**Screening of crystals that contain zinc for formation energy**

Calculations with MACE-MPA-0 in MACE, made for one candidate at a time, are used to identify which of 11 crystals that contain zinc has a formation energy of -0.96 eV/atom, within 0.09 eV/atom. Known from earlier calculations, the volume per atom of the candidates is as follows.

```
candidate            volume per atom (Å³)
Zn5CdSe3S3 (P3m1)                    23.0
Zn2Cd3CuO6 (P3m1)                    14.5
Hf2ZnHgO6 (R3)                       13.0
MnZnAl9Mo (P-6m2)                    16.0
ZnPt6Si (P4/mmm)                     14.9
MgZnCd2Se4 (P222_1)                  27.7
Mg2ZnCdTe4 (Pm)                      34.0
Y3Zn2Pd (P4/mmm)                     22.5
Mg2ZnCdS4 (P4mm)                     18.4
Zn2AgBiO4 (Pmc2_1)                   14.2
Mg5ZnO6 (Amm2)                       11.3
```

For crystals that contain zinc, earlier results indicate that the formation energy is mostly higher where the volume per atom is larger. This trend guides the choice.

The search starts with Mg5ZnO6, whose formation energy is found to be -2.58 eV/atom. Because the last result is too low, Zn5CdSe3S3 is chosen next for its larger volume per atom, 23.0 Å³. It yields -0.73 eV/atom. According to a linear estimate from the last two results, the target corresponds to a volume per atom of about 21.5 Å³. The nearest remaining candidate is Y3Zn2Pd, at 22.5 Å³, which yields -0.55 eV/atom. Against expectation from the volume per atom, the value for Y3Zn2Pd lies further from the target. Other factors evidently play a part, and the search continues. A smaller volume per atom is needed after this high result, and Mg2ZnCdS4, at 18.4 Å³, is calculated next, giving -0.94 eV/atom. The result matches the target of -0.96 eV/atom within the tolerance, so this is the crystal that was looked for.